### Which of the films with (100) faces reaches a target ionisation energy

The aim is to find, among 15 films with (100) faces, a crystal with an ionisation energy of 7.29 eV within 0.10 eV. Candidates are calculated one after another with PBEsol in the unnamed code.

Below, the band gap of each candidate is given as found in earlier calculations.

<table>
<tr><th>candidate</th><th>crystal structure</th><th>film</th><th>band gap (eV)</th></tr>
<tr><td>Cd4HgTe4Se(100)</td><td>Imm2</td><td>4.5 Å</td><td>1.8</td></tr>
<tr><td>ZrO2(100)</td><td>–</td><td>10 Å, O at the surface</td><td>3.5</td></tr>
<tr><td>ZnBeGeSnP4(100)</td><td>I-4</td><td>8.1 Å</td><td>0.7</td></tr>
<tr><td>TiWO4(100)</td><td>Imm2</td><td>8.0 Å</td><td>0.2</td></tr>
<tr><td>Sr2MgB2S6(100)</td><td>C2/m</td><td>9.7 Å</td><td>1.6</td></tr>
<tr><td>Cd6TeS5(100)</td><td>C2</td><td>18.9 Å</td><td>1.1</td></tr>
<tr><td>Sc2GaN3(100)</td><td>Cmc2_1</td><td>16.1 Å</td><td>1.1</td></tr>
<tr><td>Ga2In3As5(100)</td><td>Imm2</td><td>4.2 Å</td><td>1.5</td></tr>
<tr><td>GaInAg2Se4(100)</td><td>I-4</td><td>9.0 Å</td><td>0.6</td></tr>
<tr><td>Lu4S5O(100)</td><td>C2</td><td>14.7 Å</td><td>2.4</td></tr>
<tr><td>In5Sb2P3(100)</td><td>Imm2</td><td>6.5 Å</td><td>0.4</td></tr>
<tr><td>Cu2GeSe2S(100)</td><td>Cmc2_1</td><td>5.8 Å</td><td>0.6</td></tr>
<tr><td>YNbO4(100)</td><td>P2_1</td><td>5.1 Å</td><td>2.7</td></tr>
<tr><td>AlIn2SbP2(100)</td><td>Imm2</td><td>6.3 Å</td><td>0.2</td></tr>
<tr><td>MgZn2Te3(100)</td><td>Imm2</td><td>8.7 Å</td><td>2.1</td></tr>
</table>

Among films with (100) faces, a larger band gap mostly goes with a higher ionisation energy, according to earlier results. The search uses this to choose the next candidate.

Calculating Cd4HgTe4Se(100) first gives an ionisation energy of 5.37 eV. The value falls short of the target, so the next choice is ZrO2(100), whose band gap is larger at 3.5 eV. Its result is 7.34 eV. With this result, the search has found its crystal after two runs.